Using MS2 in GPAW 26.7.0, we calculate the electron affinity of 12 single layers one by one until one reaches 2.20 eV, within 0.07 eV.

The following table collects the band gap of the candidates from earlier calculations.

```
candidate,band gap (eV)
CdI2,2.86
GaGeTe,1.32
WMoTe4,1.20
InS,2.31
SnI2,2.22
GeC,2.29
GeI2,2.34
WTe2,1.24
PtTe2,0.72
AlN,3.20
VSe2,0.52
GaSe,2.51
```

Within single layers, the electron affinity has mostly been smaller where the band gap is larger, according to earlier results. This rule, limited to single layers, steers the choice of candidates. We begin with GeC. Its electron affinity comes out as 2.63 eV. Since the result lies above the target, we turn to a crystal with a larger band gap. This is CdI2, at 2.86 eV, and it gives 3.70 eV. The rule of thumb fails for CdI2, whose result lies further from the target. Something besides the band gap plays a part, and the search continues. Since the result lies above the target, we turn to a crystal with a larger band gap. This is AlN, at 3.20 eV, and it gives 2.22 eV. The search ends with this crystal, after three runs.